Among 10 crystals of space group C2/m, a crystal with a minimum direct gap of 3.625 eV, within 0.100 eV, was sought. Candidates were calculated one after another using LAK in VASP. For each candidate, mean nearest-neighbour distance was available from earlier calculations and is shown here.

| candidate | mean nearest-neighbour distance (Å) |
|---|---|
| Sc2Ge2O7 | 1.8148 |
| Mg2Sb2O7 | 1.9169 |
| ZnSn2O3 | 2.1241 |
| Sc2Si2O7 | 1.7112 |
| Pb2TeO5 | 2.0223 |
| Sc2Sn2O7 | 1.9813 |
| Pb2SO5 | 1.7948 |
| Ti2SiGeO8 | 1.8522 |
| Li5TaS5 | 2.4562 |
| HfTiSn2O8 | 2.0206 |

For crystals of space group C2/m, earlier results indicated that minimum direct gap mostly fell as mean nearest-neighbour distance rose, with a larger mean nearest-neighbour distance giving a smaller minimum direct gap. Candidates were chosen accordingly.

The search began with ZnSn2O3, whose minimum direct gap came out as 2.025 eV. Being too low, the value called for a crystal with a smaller mean nearest-neighbour distance. Ti2SiGeO8, at 1.8522 Å, was chosen and gave 1.697 eV. Ti2SiGeO8 went against the expected trend, moving the result away from the target. Since mean nearest-neighbour distance did not account for this alone, the search continued. Since the last result fell short of the target, Sc2Si2O7 was tried next, as its mean nearest-neighbour distance of 1.7112 Å was smaller. It gave 5.176 eV. A straight line through the last two results gave about 1.7741 Å for the mean nearest-neighbour distance at the target. The candidate left closest to this was Pb2SO5, at 1.7948 Å, and it gave 3.694 eV. This crystal was within the tolerance of the target, and the search ended after four runs.